## Screening crystals that contain magnesium for Young's modulus

This entry seeks, among 14 crystals that contain magnesium, one with a Young's modulus of 102.19 GPa, within 6.00 GPa. The Young's modulus is calculated for one candidate at a time with PBE in VASP 6.6.1.

Each candidate's formation energy, taken from earlier calculations, is shown in the following table.

| candidate | formation energy (eV/atom) |
|---|---|
| MgTaO3 (cubic perovskite) | -2.2449 |
| Na4MgTe2BrCl (I4mm) | -1.1430 |
| Mg2Cd2TeS3 (P3m1) | -0.9283 |
| MgZnCdHgSe4 (Pm) | -0.6825 |
| Mg2TeSe (P4/nmm) | -0.9947 |
| Mg2ZnCdO4 (P4mm) | -1.8615 |
| MgAl2As2 (R-3m) | -0.3632 |
| MgTiO3 (R3c) | -2.9625 |
| MgAlInO4 (R3m) | -2.4115 |
| MgZnSiO4 (Imma) | -2.3448 |
| MgCdSn2O6 (R3) | -1.7508 |
| Mg3N2O8 (P2_1/c) | -1.2159 |
| Mg3PN (Pnma) | -0.7569 |
| Mg2Zn2TeSe3 (Fmm2) | -0.8777 |

Earlier results for crystals that contain magnesium show that those with a higher formation energy mostly have a lower Young's modulus. This guides the choice among the candidates.

1. Starting with MgZnSiO4 gives 235.17 GPa.
2. With the result too high, MgZnCdHgSe4 is chosen for its higher formation energy of -0.6825 eV/atom. It returns 45.89 GPa.
3. Joining the two latest results by a straight line points to a formation energy of roughly -1.1769 eV/atom. Na4MgTe2BrCl, with -1.1430 eV/atom, is nearest among those left and yields 29.33 GPa.
4. The rule of thumb fails for Na4MgTe2BrCl, whose result moved away from the target. The search continues with this in mind, as formation energy is not all that matters. With the result too low, Mg2ZnCdO4 is chosen for its lower formation energy of -1.8615 eV/atom. It returns 135.14 GPa.
5. On a straight line through the previous two results, the target falls at a formation energy of about -1.6378 eV/atom. Next is MgCdSn2O6 (-1.7508 eV/atom), giving 148.33 GPa.
6. Against expectation, the result for MgCdSn2O6 moves away from the target, so formation energy is not the only influence. With the result too high, Mg3N2O8 is chosen for its higher formation energy of -1.2159 eV/atom. It returns 104.83 GPa.

That value meets the target of 102.19 GPa, so this crystal is the one looked for.